For Li3Sb (Fm-3m), the biaxial strain in the (001) plane giving a density of 3.449 g/cm³ within 0.005 g/cm³ is searched for, using r2SCAN as implemented in VASP. The settings considered here are restricted to -1.6, -0.8, 0, +0.8 and +1.6 %.

An initial run is made at +1.6 % and results in 3.343 g/cm³. It is known that stretching a crystal usually lowers its density. With the current value too low, the calculation was therefore repeated at +0.8 %, which yielded 3.369 g/cm³. A linear estimate from the last two runs places the target near -1.66 %. The closest setting available is -1.6 %, and it yields 3.448 g/cm³. This lies within the tolerance, and the search was concluded after three runs.